At which share of Pb replaced by Sn does the Poisson's ratio of PbTe (rock salt) come to 0.2430, within 0.0010? The search answers this with PBEsol calculations in VASP. Calculations are available only at 0, 25, 50, 75 and 100 %.

Run 1 is at 100 % and gives 0.2284. A value that is too low came from the first run. That run used a setting at the end of the range. The remaining candidates all lie on one side. 50 % comes next. The result is 0.2424. The tolerance is met. The search took two runs in total.